# Screening crystals that contain oxygen by minimum direct gap

Which of 13 crystals that contain oxygen has a minimum direct gap of 2.324 eV, within 0.080 eV? We calculate the minimum direct gap for one candidate at a time, with r2SCAN in the unnamed code.

We already know the formation energy of every candidate from earlier calculations. Here they are.

```json
[
  {"candidate": "V2O5 (Pmmn)", "formation energy (eV/atom)": -2.4667},
  {"candidate": "SrBiSbO6 (P312)", "formation energy (eV/atom)": -1.7828},
  {"candidate": "LiAuRe2O8 (I-4)", "formation energy (eV/atom)": -1.5107},
  {"candidate": "Lu3GaO6 (R3)", "formation energy (eV/atom)": -3.3381},
  {"candidate": "GePb3O4 (I4mm)", "formation energy (eV/atom)": -1.2137},
  {"candidate": "BaSrZrHfO6 (P4/nmm)", "formation energy (eV/atom)": -3.6002},
  {"candidate": "CaMgSi2O6 (C2/c)", "formation energy (eV/atom)": -3.1942},
  {"candidate": "NbAlO4 (P-4m2)", "formation energy (eV/atom)": -2.8795},
  {"candidate": "BaSrHfSnO6 (Pmmm)", "formation energy (eV/atom)": -3.0577},
  {"candidate": "Sr2NbAlO6 (Fm-3m)", "formation energy (eV/atom)": -3.2981},
  {"candidate": "ScNbPb2O6 (Amm2)", "formation energy (eV/atom)": -2.5207},
  {"candidate": "NaLaTa2O7 (I-4m2)", "formation energy (eV/atom)": -3.1794},
  {"candidate": "SrMgO4 (I422)", "formation energy (eV/atom)": -1.6089}
]
```

We draw on earlier results for crystals that contain oxygen. In these, a higher formation energy mostly means a smaller minimum direct gap. That steers the choice. The search begins with SrBiSbO6, at a minimum direct gap of 2.484 eV. This is too high. So we pick a crystal with a higher formation energy: SrMgO4, with -1.6089 eV/atom. It gives 3.494 eV. The result for SrMgO4 moves away from the target. This goes against the rule of thumb. So the formation energy is not all that counts. The search goes on. We need a lower value, so we move to a higher formation energy. GePb3O4 has -1.2137 eV/atom and gives 2.372 eV. The answer is GePb3O4. It gives 2.372 eV, after three runs in total.